Exercise: finding a wanted mean nearest-neighbour distance among crystals of two elements

Exercise: search 12 crystals of two elements for a mean nearest-neighbour distance of 2.311 Å. The tolerance is 0.040 Å. We calculate one candidate at a time with r2SCAN+D3(BJ)-ATM in the unnamed plane-wave code.

For all candidates, the mean atomic mass is known in advance. The values are as follows.

```
candidate  structure  mean atomic mass (u)
CO2           P6_222                  14.7
MoN           P6_3mc                  55.0
Sc2N        I4_1/amd                  34.6
SnO2        P4_2/mnm                  50.2
HfS2       CdI2 type                  80.9
GaN         wurtzite                  41.9
GaS         P6_3/mmc                  50.9
YbSe       rock salt                 126.0
ZrAs       rock salt                  83.1
LuSc         WC type                 110.0
TiAu4           I4/m                 167.1
CdCl2           R-3m                  61.1
```

For crystals of two elements, earlier results link the mean atomic mass to the mean nearest-neighbour distance. A higher mean atomic mass mostly comes with a larger mean nearest-neighbour distance. The search follows this trend. First we take YbSe. Its mean nearest-neighbour distance is 2.896 Å. We are above the target. We therefore move to a lower mean atomic mass. The candidate HfS2 has 80.9 u and gives 2.542 Å. A linear estimate from the last two results suggests a mean atomic mass of about 51.5 u. Among those left, GaS is nearest, at 50.9 u. Its result is 2.327 Å. This is within the tolerance. So this crystal is the one we were looking for.